The runs below search 9 crystals that contain fluorine for one with a minimum direct gap of 3.31 eV, within 0.30 eV. Candidates are taken in turn, and each is calculated with HSE06 in VASP. Structural relaxation was done in a separate, earlier step with LDA, and the values here were computed on the resulting structures.

Before any calculation of the target property, the mean atomic mass of every candidate was already available, as listed below.

| candidate | structure | mean atomic mass (u) |
|---|---|---|
| SnClF | P6_3/mmc | 58 |
| Cs2NaAlF6 | Fm-3m | 43 |
| Cs2Tl2Br3F3 | R3m | 97 |
| Cs2In2Br3F3 | R3m | 79 |
| Cs2NaScF6 | Fm-3m | 45 |
| Sr2CaF6 | P-3m1 | 37 |
| NaBr2F | P4/mmm | 50 |
| TiOF2 | P4/mmm | 25 |
| Ba2ScGaO4F2 | I4/mmm | 49 |

Since earlier results for crystals that contain fluorine show that those with a higher mean atomic mass mostly have a smaller minimum direct gap, the mean atomic mass served as a guide in choosing the next candidate.

1. A first calculation, for Cs2NaAlF6, returns 9.84 eV.
2. To bring the value down, the search turns to Cs2In2Br3F3, which has a higher mean atomic mass of 79 u. Its result is 3.67 eV.
3. The result is too high. A crystal with a higher mean atomic mass is chosen next, namely Cs2Tl2Br3F3, with 97 u, and the calculation gives 3.19 eV.

This crystal is the one that was looked for, and the search stopped here.